For GeP (single layer), which share of P replaced by As gives a formation energy of -0.0249 eV/atom, to within 0.0008 eV/atom? Calculations with PBE, run in GPAW, will tell us. The runs are restricted to 0, 33.3, 50, 83.3 and 100 %, and no other settings can be used.

Starting at 100 %, we obtain -0.0400 eV/atom.
At the extreme setting the value is too low. With no setting further out to try, the search has to continue on the opposite side, and 83.3 % is the next candidate. Its result is -0.0357 eV/atom.
We are getting closer but have not yet reached the target. A run further on, at 50 %, gives -0.0278 eV/atom.
A linear estimate from the last two runs puts the target at about 38 %. The nearest setting we can use is 33.3 %, giving -0.0243 eV/atom.
That is within the tolerance, so the search finishes after four runs.

All of the runs mentioned in this section are set out in the table below, in order of when they were carried out.

| share replaced (%) | formation energy (eV/atom) |
|---|---|
| 100 | -0.0400 |
| 83.3 | -0.0357 |
| 50 | -0.0278 |
| 33.3 | -0.0243 |